### Finding the biaxial strain in the (100) plane that gives BiO2 (C2/c) a chosen band gap

We want to know at which biaxial strain in the (100) plane the band gap of BiO2 (C2/c) reaches 1.450 eV, within 0.010 eV. We answer this with r2SCAN calculations in VASP. Runs are available at -3, -1.5, 0, +1.5 and +3 % and at no other settings.

Starting at 0 %, we get a result of 1.566 eV. Since the result is above the target and one run gives no direction, we add a run at +1.5 %, which yields 1.501 eV. From the last two results, a linear estimate places the target at roughly +2.7 %. The run at +3 %, the nearest available setting, yields 1.450 eV. That is within the tolerance, and the search stops here, after three runs in total.